## Biaxial strain in the (0001) plane and the volume per atom of ScSb3Te2Se4 (R3m)

For ScSb3Te2Se4 (R3m), the question was at which biaxial strain in the (0001) plane its volume per atom would equal 26.762 Å³, within 0.030 Å³. It was answered with LDA calculations run in CP2K 2026.2. Only -1, -0.5, 0, +0.5 and +1 % were available as settings for the runs.

The search began at -0.5 %, which gave 26.611 Å³. At this point the result was too low. It is known that stretching a crystal usually gives it more volume, so the search moved to +0.5 %. This gave 26.894 Å³. The straight line through the two latest points met the target at about +0.03 %. At 0 %, the nearest available setting, the result was 26.756 Å³. That value was close enough to 26.762 Å³, and the search stopped there, having taken three runs.

Every run mentioned above appears in the table below, in the order it was made.

| strain (%) | volume per atom (Å³) |
|---|---|
| -0.5 | 26.611 |
| 0.5 | 26.894 |
| 0 | 26.756 |